## Finding the share of Zr replaced by Sc that gives ZrB2 (P6/mmm) the required bulk modulus

We want the share of Zr replaced by Sc at which ZrB2 (P6/mmm) has a bulk modulus of 178.54 GPa, to within 2.00 GPa. The runs below use PET-OMAD-S in UPET 0.3.1. Only the settings 0, 33.3, 66.7 and 100 % can be used here, so any value in between has to be judged from these runs.

Starting at 0 %, we obtain 221.01 GPa. Starting from an extreme setting, the first result was too high. Settings on that side are exhausted by definition, so we move inward to 33.3 %. The result there is 211.93 GPa. We moved toward the target but did not reach it, so we continue to 66.7 %. The result is 194.00 GPa. A linear estimate from the last two runs puts the target near 95 %. We run at 100 %, the closest available setting, and get 177.91 GPa. That result is close enough to the target, and the search ends.